# Biaxial strain in the (001) plane and the minimum direct gap of Al3InN4 (Pm)

The biaxial strain in the (001) plane is varied until the calculated minimum direct gap of Al3InN4 (Pm) comes within 0.006 eV of 1.949 eV. All runs use PBEsol in VASP. The admissible settings for a run are limited to 0, +1, +2 and +3 %.

The first run, at 0 %, gives 2.073 eV. At the limit of the range the value obtained was higher than required. The search therefore moves inward to +1 %, for which the calculation gives 2.040 eV. Drawing a straight line through the two latest results gives about +3.8 % for the target. The run is made at +3 %, the nearest available setting, and yields 1.945 eV. As this is within the tolerance of the target value, no further runs were made. The search required three runs.